Using PBEsol in VASP, I look for the pressure at which TiNiGe (half-Heusler) reaches a lattice thermal conductivity at 300 K of 33.9 W/(m K), within 0.5 W/(m K). Available settings: 0, 3, 6 and 12 GPa. Calculations at other settings are not possible.

The first run, at 0 GPa, gives 24.3 W/(m K). My first run used the setting at one end of the range, and its result came out too low. That leaves only settings on one side, so I ran 3 GPa next, which gives 26.6 W/(m K). From a straight line through the last two points, the target lies at roughly 12.5 GPa. I use 12 GPa and get 33.6 W/(m K). The value is close enough to 33.9 W/(m K), so I end the search after three runs.